The task: find which of 11 crystals of space group P-4m2 reaches a volume per atom of 28.75 Å³, within 1.00 Å³, calculating one candidate at a time with SevenNet-l3i5+D3(BJ) in SevenNet. The candidates and their known mean atomic mass are as follows:

```
candidate      mean atomic mass (u)
MgHgI4                        122.1
Ti2NiPtGe2                     82.5
ZnPbTe2                       131.9
LaNbO4                         49.3
HgIF                          115.5
KNa3Ta2Nb2O12                  42.4
LuNbO4                         55.3
KNa3Se2                        44.3
Y2AlInN4                       47.0
ZrHfO4                         55.6
Ga2SbAs                        84.0
```

In earlier results for crystals of space group P-4m2, mean atomic mass and volume per atom mostly rise together, a higher mean atomic mass coming with a larger volume per atom. The next candidate is chosen accordingly.

First comes LaNbO4, which gives 12.46 Å³. Too low. Moving to a higher mean atomic mass, the next candidate is HgIF (115.5 u), which yields 28.26 Å³. That meets the target of 28.75 Å³, and the search stops after two runs.